### A prescribed volume per atom for BaSrO2 (P4/mmm) and the pressure required to reach it

The pressure at which the volume per atom of BaSrO2 (P4/mmm) attains 17.8 Å³, to within 0.1 Å³, is to be determined. For this purpose, calculations are carried out with PET-OMAD-S using UPET. The settings open to calculation are restricted to 0, 3, 6 and 12 GPa.

The first run, at 0 GPa, gives 19.0 Å³.

Because the current result is too high and pressure lowers the volume per atom, the search proceeds to 6 GPa. The value found there is 17.8 Å³. Since this falls within the tolerance, the search is complete, two runs having been made.